**A target formation energy among crystals of space group C2**

Calculations with MACE-MPA-0+D3(BJ) in MACE 0.3.16 are made, candidate by candidate, to find which of 13 crystals of space group C2 reaches a formation energy of −1.95 eV/atom within 0.10 eV/atom. The table below lists the volume per atom of each candidate, taken from earlier calculations.

| candidate | volume per atom (Å³) |
|---|---|
| CuSbP2Se6 | 24.432 |
| Al3InB2As4P2 | 19.699 |
| LaScSi2O7 | 12.807 |
| ZrTiI8 | 38.492 |
| AuSbP2Se6 | 25.623 |
| Si4GeSnO12 | 13.542 |
| Nb2BiSbCl16 | 28.961 |
| AlIn3B2As4P2 | 21.491 |
| Si2GePbO8 | 14.941 |
| Ge2SnO6 | 14.830 |
| AgSbP2Se6 | 25.181 |
| SiGeSn2O8 | 16.178 |
| CdGe2SnO7 | 13.134 |

The choice is guided by earlier results for crystals of space group C2, in which a larger volume per atom mostly came with a higher formation energy.

A value of −1.19 eV/atom is calculated for the first candidate, ZrTiI8.

With the result too high, Nb2BiSbCl16 is calculated next, as its volume per atom of 28.961 Å³ is smaller. The value obtained is −1.30 eV/atom.

A smaller volume per atom is sought because the last value is too high. The candidate CuSbP2Se6 (24.432 Å³) is taken and gives −0.13 eV/atom.

The value obtained for CuSbP2Se6 moved in the wrong direction, so the volume per atom alone does not decide the outcome. Further candidates are calculated. As the last value lies above the target, LaScSi2O7, with a smaller volume per atom of 12.807 Å³, follows. It yields −3.41 eV/atom.

A linear estimate from the last two results places the target at a volume per atom near 17.982 Å³. The closest remaining candidate is Al3InB2As4P2, at 19.699 Å³, which yields −0.09 eV/atom.

The last two results, joined by a straight line, point to a volume per atom of about 15.838 Å³. The candidate SiGeSn2O8, with 16.178 Å³, lies closest and gives −1.96 eV/atom.

The target of −1.95 eV/atom is met, so this is the crystal that was looked for.